# Mg (hcp): setting the distance to the site's neighbours by share of Mg replaced by Ag

Using SIESTA 5.4.2 with PBE, we look for the share of Mg replaced by Ag at which the distance to the site's neighbours of Mg (hcp) comes to 3.1211 Å, to within 0.0030 Å. Sampling is restricted to 0, 2.78, 4.17 and 6.25 %, with nothing in between.

A first calculation at 6.25 % returns 3.1056 Å.

Starting from an extreme setting gave a value that was too low. That leaves settings on one side only, and 4.17 % comes next, with a result of 3.1115 Å.

Drawing a straight line through the last two points puts the target near 0.8 %, so 0 % comes next and gives 3.1822 Å.

Results at 0 % and 4.17 % lie on either side of the target. At 2.78 %, between them, the value is 3.1197 Å.

This falls within the tolerance, so the search for 3.1211 Å ends with four runs.

Between the runs, an interpolation places exactly 3.1211 Å at about 2.72 %.